Calculations with PET-OMAD-S in UPET tell us at which biaxial strain in the (0001) plane the volume per atom of InAlN2 (R3m) equals 13.01 Å³ within 0.03 Å³. The available runs use -1.6, -0.8, 0, +0.8 and +1.6 %, and nothing lies in between.

We start at 0 % and obtain 12.91 Å³. At this point the value is too low. The next run uses +0.8 %, because stretching a crystal usually gives it more volume, and it gives 13.06 Å³. Neither 0 % nor +0.8 % reaches the target within the tolerance, although their results lie on either side of 13.01 Å³, and no setting exists between them. The search therefore reports +0.8 %, the closer of the two, with 13.06 Å³. Connecting the two results by a straight line gives about +0.53 % for the target.